The question is at which biaxial strain in the (001) plane the volume per atom of CuCl2 (C2/m) reaches 21.531 Å³, within 0.040 Å³. I answered it with PBE+D3(BJ) calculations in VASP. The available settings for runs are -3, -2, -1 and 0 %, and no others.

Starting at -3 % gives 20.687 Å³.

The value so far is too low. Since stretching a crystal usually gives it more volume, the next run was -1 %, which gave 21.253 Å³.

A linear estimate through the last two runs gives about 0.0 %. 0 % is the nearest setting there, with 21.532 Å³.

This lies within the tolerance of the target, which ends the search.